Calculations with PBEsol in VASP 6.6.1 were run to find the biaxial strain in the (0001) plane that brought the volume per atom of CsKHfF6 (P3m1) to 17.48 Å³ within 0.05 Å³. Only the settings -2.4, -1.2, 0, +1.2 and +2.4 % were available for runs.

A first calculation at +1.2 % returned 18.00 Å³. The last result was too high. The next setting, 0 %, was chosen on the side indicated by the fact that stretching a crystal usually gives it more volume. It gave 17.74 Å³. By linear estimate from the two latest runs, the target lay near -1.2 %. The next run used -1.2 % and gave 17.51 Å³. The result met the target of 17.48 Å³ within the tolerance, so no further runs were made.

A complete log of the runs, in order of execution, follows.

| strain (%) | volume per atom (Å³) |
|---|---|
| 1.2 | 18.00 |
| 0 | 17.74 |
| -1.2 | 17.51 |